# Crystals of space group P3m1: search by volume per atom

Target: a volume per atom of 12.51 Å³ ± 0.70 Å³, among 11 crystals of space group P3m1. Each volume per atom is calculated individually with TPSS in VASP 6.6.1. The mean atomic mass of each candidate is already known:

\begin{tabular}{lr}
\hline
candidate & mean atomic mass (u) \\
\hline
Al2GaN3 & 27.6 \\
CaGaSnH & 57.4 \\
TaMoN & 97.0 \\
ZnCdTe2 & 108.2 \\
Al2InSb2As & 81.2 \\
ZrTaNb2N4 & 64.3 \\
ZnHgSe2 & 106.0 \\
Al2InN3 & 35.1 \\
CrMoN2 & 44.0 \\
ZnGeN2 & 41.5 \\
Al5InN6 & 27.8 \\
\hline
\end{tabular}

Earlier results for crystals of space group P3m1 show that those with a higher mean atomic mass mostly have a larger volume per atom. This guides the choice of the next candidate.

Starting with ZnCdTe2, we obtain a volume per atom of 32.50 Å³. Since the value is too high, we choose Al2InN3, whose mean atomic mass is lower at 35.1 u. The result is 12.24 Å³. It is the crystal that was looked for, found after two runs.